Tuning the volume per atom of Zr3Ge3N8 (C2) by share of Ge replaced by Si

To find the share of Ge replaced by Si that gives Zr3Ge3N8 (C2) a volume per atom of 12.80 Å³ (within 0.05 Å³), we ran a series of PBE calculations in GPAW 26.7.0. For this question, the choice is limited to 0, 33.3, 66.7 and 100 %, since those are the only settings at which runs are possible.

Starting at 0 %, we obtain 13.04 Å³.

Starting from an extreme setting, the first result was too high. Settings on that side are exhausted by definition, so we move inward to 66.7 %. The result there is 12.38 Å³.

A straight line through the last two runs reaches the target at about 24 %. The nearest available setting is 33.3 %, which gives 12.79 Å³.

That result is close enough to the target, and the search ends.